A series of SevenNet-l3i5 calculations in SevenNet was undertaken to establish the pressure at which the lattice parameter a of In3Ni2Au (Cccm) lies within 0.006 Å of 5.285 Å. The available settings are limited to 0, 2.5, 5 and 7.5 GPa, and calculations at intermediate values are not possible.

The initial run was made at 0 GPa and produced 5.361 Å. The value obtained so far is too high. Since pressure usually shortens the lattice parameters, the next run was made at 2.5 GPa, which gives 5.320 Å. A linear estimate from the last two results places the target at about 4.6 GPa. The run was made at 5 GPa, the closest setting available, and yielded 5.283 Å. This lies within the tolerance of the target, and the search is concluded after three runs.